## Finding the strain along [110] under uniaxial stress at which TiN (rock salt) reaches a set maximum zone-centre phonon frequency without LO shift

The question is at which strain along [110] under uniaxial stress the maximum zone-centre phonon frequency without LO shift of TiN (rock salt) comes to 295.9 cm⁻¹, within 2.0 cm⁻¹. The runs use GFN1-xTB in tblite. Calculations can be done at -3.6, -2.4, -1.2 and 0 % and at no other setting.

Run 1 is at 0 %. It gives 286.2 cm⁻¹. The value from the first run is too low. That run used an extreme setting, so only one direction is left. We take -2.4 % next. The result is 307.2 cm⁻¹. The last two runs define a straight line. It meets the target near -1.1 %. The closest setting is -1.2 %, which gives 296.8 cm⁻¹. The target 295.9 cm⁻¹ is met within the tolerance. The search ends here.